Finding the shear strain between [0001] and [1-100] that sets the mean nearest-neighbour distance of SiC (P6_3mc)

The task is to find the shear strain between [0001] and [1-100] at which SiC (P6_3mc) has a mean nearest-neighbour distance of 1.8703 Å, within 0.0005 Å. Each trial is an LDA calculation in VASP 6.6.1. Only the settings 0, +1.5, +3 and +4.5 % can be computed. Intermediate values are not available.

At 0 % the calculation gives 1.8773 Å.

The opening run, at an extreme setting, gave too high a value. That leaves settings on a single side. Next is +3 %, with a result of 1.8704 Å.

This is within the tolerance, so the search stops here.